**Finding a crystal with a given maximum zone-centre phonon frequency without LO shift among crystals of space group R-3m**

Calculations with PBEsol, run in Quantum ESPRESSO, are used here to find which of 12 crystals of space group R-3m has a maximum zone-centre phonon frequency without LO shift of 467.64 cm⁻¹, within a tolerance of 80.00 cm⁻¹, testing one candidate at a time. The table below gives the bulk modulus for each candidate, taken from earlier calculations.

| candidate | bulk modulus (GPa) |
|---|---|
| KLaS2 | 40.6 |
| RbYS2 | 46.5 |
| SnPbTe2 | 46.2 |
| MgCN2 | 102.4 |
| InAgO2 | 124.9 |
| CuScO2 | 149.3 |
| AlCuO2 | 183.5 |
| YTlTe2 | 36.2 |
| NaInF2 | 49.5 |
| NaPt2S3 | 40.0 |
| Al4InN5 | 241.3 |
| CaCN2 | 74.9 |

In earlier results for crystals of space group R-3m, the bulk modulus and the maximum zone-centre phonon frequency without LO shift have mostly risen together, so that a higher bulk modulus meant a higher maximum zone-centre phonon frequency without LO shift. The search follows this trend. First in line is MgCN2, with a result of 2152.05 cm⁻¹. This is too high, so the next candidate should have a lower bulk modulus: YTlTe2, with 36.2 GPa. It gives 176.88 cm⁻¹. Joining the last two results with a straight line points to a bulk modulus near 45.9 GPa. The closest remaining candidate is SnPbTe2, at 46.2 GPa, which yields 109.83 cm⁻¹. The result for SnPbTe2 moved away from the target, against the rule of thumb, so the bulk modulus is not all that counts. The search goes on. Since the value falls short, the search moves to NaInF2, whose bulk modulus of 49.5 GPa is higher. It gives 428.31 cm⁻¹. This is close enough to the target of 467.64 cm⁻¹, so this crystal is the one the search was looking for, found after four runs.